The question considered here is the pressure at which NiSi2 (Fm-3m) attains a shortest interatomic distance of 2.121 Å, with a tolerance of 0.007 Å. Calculations with r2SCAN, carried out in the unnamed plane-wave code, are used to answer it. Calculations are available only at -2, -1, 0, 0.3, 0.7, 1.5, 3, 5, 7, 10, 15, 30, 75 and 100 GPa.

The first run, at 75 GPa, gives 2.143 Å. Because pressure usually brings the atoms closer together, a value that is too high points to 100 GPa as the next setting. This run gives 2.108 Å. The search ends without a setting that satisfies the tolerance. Settings 75 GPa and 100 GPa are neighbours, and the target of 2.121 Å lies between their results. Of these, 100 GPa comes closest, at 2.108 Å. Interpolating linearly, the target would be reached near 90.71 GPa.